## Searching crystals that contain nickel for a chosen maximum atomic spin moment

Which of 11 crystals that contain nickel gives a maximum atomic spin moment of 2.45 μB? We accept results within 0.10 μB. Calculations use PBE in VASP, one candidate at a time.

We already have mean nearest-neighbour distances for all candidates from earlier calculations. They are listed below.

| candidate | mean nearest-neighbour distance (Å) |
|---|---|
| TlNiO3 (R3c) | 2.0088 |
| In3Co2Ni (P-3m1) | 2.7142 |
| Mn6Ni5Pt (P2/m) | 2.5303 |
| FeCoNi2 (P-3m1) | 2.4945 |
| MnFe2Ni3Pd2 (Pmm2) | 2.5329 |
| Fe3NiP4 (Cm) | 2.2790 |
| Fe3Ni3Pt2 (P-4m2) | 2.5941 |
| Co2NiRh (R-3m) | 2.5146 |
| Mn2ZnNi (P4/mmm) | 2.5525 |
| MnFeNi6 (P4/mmm) | 2.4987 |
| Mn2Fe2Ni3Pt9 (I4/mmm) | 2.6708 |

In earlier results for crystals that contain nickel, candidates whose mean nearest-neighbour distance is larger mostly have a maximum atomic spin moment that is larger. We rely on this when choosing.

The first candidate is Fe3NiP4. Its maximum atomic spin moment comes out as 0.80 μB.

Too low. We move to a larger mean nearest-neighbour distance and try Mn6Ni5Pt (2.5303 Å). The result is 3.63 μB.

From a linear estimate, the target sits at a mean nearest-neighbour distance of about 2.4255 Å. FeCoNi2 (2.4945 Å) is the closest candidate left. We get 2.50 μB.

This crystal matches the target within the tolerance. The search is done.